We look for a crystal among 14 crystals of space group I-4 whose minimum direct gap is 8.1 eV, to within 0.1 eV. Candidates are calculated one by one with r2SCAN in the unnamed plane-wave code.

For each candidate, the mean nearest-neighbour distance from earlier calculations is as follows.

| candidate | mean nearest-neighbour distance (Å) |
|---|---|
| BeSO4 | 1.497 |
| Be2SiSnP4 | 2.230 |
| NaInRe2O8 | 1.889 |
| Be2GeSnAs4 | 2.328 |
| AlGaTe5 | 2.706 |
| Zn4SiGeO8 | 1.771 |
| Zn2SiGeSb4 | 2.614 |
| Sc2TaVO8 | 1.868 |
| AlGaSe5 | 2.458 |
| GaAg2BS4 | 2.139 |
| LiAgB2O4 | 1.678 |
| MgCdSn2P4 | 2.531 |
| HfSi4C5 | 1.915 |
| Ga2CdO4 | 1.891 |

Earlier results for crystals of space group I-4 show that those with a larger mean nearest-neighbour distance mostly have a smaller minimum direct gap. This guides the choice of the next candidate.

For the first candidate, Ga2CdO4, the minimum direct gap comes out as 2.4 eV. The value lies below the target. The next candidate, BeSO4, has a smaller mean nearest-neighbour distance of 1.497 Å and yields 8.1 eV. The search therefore ends with this crystal.